The task is to find the pressure at which the volume per atom of CS2 (rutile) reaches 20.35 Å³, within 0.50 Å³, using HSE06+D3 calculations in VASP. Only the settings 0, 1.5, 3 and 4.5 GPa were available for the runs.

At 0 GPa, the first run yields 31.03 Å³.

It is known that pressure lowers the volume per atom. With the current value too high, this points to 3 GPa, and the result there is 21.93 Å³.

Since the value moved toward the target without reaching it, the setting is pushed on to 4.5 GPa. The result is 20.41 Å³.

This is within the tolerance, and the search ends after three runs.

The table that follows gives every run in the sequence in which it was carried out.

| pressure (GPa) | volume per atom (Å³) |
|---|---|
| 0 | 31.03 |
| 3 | 21.93 |
| 4.5 | 20.41 |